Finding the share of Si replaced by Ge that gives SiC (zinc blende) the wanted transverse speed of sound

This search concerns SiC (zinc blende). We want the share of Si replaced by Ge at which its transverse speed of sound is 3.22 km/s, within 0.08 km/s. All runs use CHGNet 0.3.0 in the chgnet package. Only the settings 0, 25, 50, 75 and 100 % can be used for the runs.

At 25 %, the first run gives 3.55 km/s. This is too high. One run does not show which way to go. So we make a second run at 0 %. It gives 3.74 km/s. From the last two runs, a straight line points to about 68 %. We use 75 %, the nearest available setting. The result is 2.62 km/s. The results at 25 % and 75 % bracket the target. Next we run at 50 %, between the two. It gives 3.25 km/s. The result is within the tolerance. The search is done.